Task: find the strain along [100] under uniaxial stress at which ScTaC2 (Pmmn) has a mean nearest-neighbour distance of 2.1976 Å (tolerance 0.0006 Å). Method: PBEsol, in VASP 6.6.1. The admissible settings are -3, -2, -1 and 0 %, and no others.

Run 1 (-2 %): 2.2012 Å. The value so far is too high. Since stretching a crystal usually moves its atoms apart, the next setting is -3 %, on the side this indicates. It gives 2.1975 Å. 2.1975 Å at -3 % is within the tolerance. Search finished after two runs.